We want the biaxial strain in the (0001) plane at which W4Se3S5 (P3m1) has an effective hole mass of 0.95 mₑ. A deviation of up to 0.01 mₑ is acceptable. The calculations use PBE+D3(BJ) in GPAW. Runs are available only at -1.5, -1, -0.5 and 0 %.

The search starts at 0 %, which gives 0.82 mₑ. The search starts at the edge of the range of settings. That first value is already too low. So every remaining candidate lies on one side. Next comes -1 %. The result is 0.91 mₑ. The last two runs define a straight line. That line hits the target at roughly -1.44 %. The run at -1.5 %, the nearest setting, gives 0.95 mₑ. That result is close enough to the target of 0.95 mₑ. The search stops here.

Below, each run appears once, in the order in which it was made.

```
strain (%)  hole mass (mₑ)
0                     0.82
-1                    0.91
-1.5                  0.95
```